**Which share of P replaced by Sb gives Nb2Cd3P4 (P-43m) the wanted formation energy**

r2SCAN calculations in GPAW 26.7.0 are used to find at which share of P replaced by Sb the formation energy of Nb2Cd3P4 (P-43m) equals 0.19 eV/atom, within 0.01 eV/atom. Calculations can be carried out only at the following settings: 0, 25, 50, 75 and 100 %.

At 50 %, the first run gives 0.02 eV/atom. Too low so far. With only one run the direction is unknown, so 0 % is tried next and gives −0.11 eV/atom. Since the last step went the wrong way, the next run is made at 75 % instead, giving 0.09 eV/atom. Right direction, but not far enough yet. At 100 %, further along, the result is 0.19 eV/atom. This is within the tolerance of the target, and the search ends.